The search seeks, among 14 crystals that contain tin, one with a bulk modulus of 240.26 GPa to within 7.00 GPa, calculating each candidate in turn with PET-MAD-S 1.6+D3(BJ) in UPET.

The volume per atom of each candidate, known from earlier calculations, is listed below.

| candidate | structure | volume per atom (Å³) |
|---|---|---|
| Ba2TiSnO6 | P4/mmm | 13.3 |
| Zr4HfSn3S16 | C2/m | 22.9 |
| GeSnSb4Te8 | Cm | 31.9 |
| SnPI | Cm | 30.8 |
| ZrZn4SiGeSnN8 | P1 | 12.0 |
| TiSn2Se2S4 | P3m1 | 22.6 |
| TiSnS4 | P3m1 | 21.3 |
| Ba2ZrSnO6 | P4/mmm | 14.4 |
| Si6SnC7 | R3m | 11.0 |
| SiGeSn2O8 | Cmmm | 10.2 |
| HfSnSe3S | P3m1 | 25.0 |
| HfSi3GeSnN8 | Pm | 12.4 |
| Sn4SeS7 | P3m1 | 23.3 |
| HfSnSe2S2 | P-3m1 | 24.1 |

Earlier results for crystals that contain tin show that those with a larger volume per atom mostly have a lower bulk modulus, which guides the choice of candidates.

Starting with Si6SnC7, the result is 197.72 GPa.

Since the value is too low, SiGeSn2O8 follows, with its smaller volume per atom of 10.2 Å³. The result is 242.18 GPa.

The search ends here, as this crystal fulfils the requirement.